The question is which of 11 single layers has an effective electron mass within 0.050 mₑ of 1.388 mₑ. Calculations with r2SCAN in VASP are made for one candidate after another. Structural relaxation preceded these calculations and was done with PBE. The table below lists the minimum direct gap for each candidate. The values come from earlier calculations.

| candidate | minimum direct gap (eV) |
|---|---|
| InSbSe3 | 1.454 |
| ScCl3 | 4.426 |
| ZrTiSnS6 | 1.250 |
| GePb3Se4 | 1.191 |
| BiSbSe3 | 1.272 |
| GePbO2 | 3.220 |
| SrGeO2 | 3.004 |
| Sn2BrN | 0.939 |
| ZrTiPtS6 | 1.433 |
| HfSnSeS3 | 0.533 |
| Sb2Se3 | 1.083 |

Within single layers, earlier results show a trend. Those whose minimum direct gap is larger mostly have an effective electron mass that is larger. This trend guides which candidate is taken next. The first candidate, ZrTiPtS6, gives 1.257 mₑ. Being below the target, this calls for a candidate with a larger minimum direct gap. InSbSe3, at 1.454 eV, gives 0.155 mₑ. The result for InSbSe3 runs against the expected trend. Thus the minimum direct gap is not the only factor. Since the result is too low, SrGeO2 is chosen next for its larger minimum direct gap of 3.004 eV. It yields 1.370 mₑ. This crystal is therefore the one that was sought.